At which biaxial strain in its plane does the minimum direct gap of GeSnS3 (single layer) reach 2.36 eV, to within 0.01 eV? Calculations with r2SCAN in VASP answer this. The choice is restricted to 0, +1, +2 and +3 %.

The search begins at 0 %, which gives 2.40 eV.

The first run used the setting at one end of the range, and its value was too high. Only settings on one side remain, so +1 % is next. It gives 2.39 eV.

Still short of the target, so the search continues in the same direction to +3 %, giving 2.27 eV.

With the target between the results at +1 % and +3 %, the run at +2 % comes next and gives 2.36 eV.

That meets the target of 2.36 eV within the tolerance, so no further runs are needed.